The task is to find the biaxial strain in the (001) plane at which the minimum direct gap of TaNbO5 (P2/m) reaches 2.50 eV, within 0.01 eV. Calculations with optB88-vdW in SIESTA answer it. Relaxation of the structures was done first, with r2SCAN. The search is limited to -2.4, -1.2, 0, +1.2 and +2.4 %. Runs cannot be made at any other setting.

First run: at 0 %, the value is 2.63 eV. The value is above the target. One run does not show which way to go. So a second run is made at -1.2 %, giving 2.72 eV. The last two runs suggest, on a straight line, a setting of about +1.7 %. The nearest available one is +1.2 %. At +1.2 %, the value is 2.56 eV. A straight line through the last two runs reaches the target at about +2.1 %. The nearest available setting is +2.4 %. It gives 2.50 eV. The target is met. The search ends here, after four runs.